# Finding the share of Cd replaced by Ti that gives CdSe (wurtzite) a chosen lattice parameter a

Task: find the share of Cd replaced by Ti at which CdSe (wurtzite) has a lattice parameter a of 4.3315 Å, give or take 0.0006 Å. Each run uses r2SCAN in the unnamed code. Only a fixed set of settings is allowed: 0, 5.56, 12.5 and 25 %.

A first calculation at 25 % gives 4.3275 Å. The first setting was the outermost one available. Its value was too low. So the remaining choices all lie on one side. We try 5.56 % next and obtain 4.3376 Å. Fit a straight line to the last two points. It meets the target at about 17.3 %. So the next run is at 12.5 %, the nearest setting, and gives 4.3318 Å. This meets the target of 4.3315 Å. We stop here.